For Ba2ZrTiO6 (P4/mmm), the pressure is varied until the mean nearest-neighbour distance comes within 0.0010 Å of 2.1644 Å. All runs use PBEsol in Quantum ESPRESSO. The choice of setting is limited to 0, 2, 4, 6 and 8 GPa.

At 0 GPa, the first result is 2.1715 Å. The last result was too high. The choice of the next setting follows from the fact that pressure usually brings the atoms closer together. That setting is 4 GPa. It yields 2.1564 Å.

A linear estimate from the last two runs puts the target near 1.9 GPa. The run is made at 2 GPa, the closest available setting. The result is 2.1638 Å. This is within the tolerance of the target. The search ends.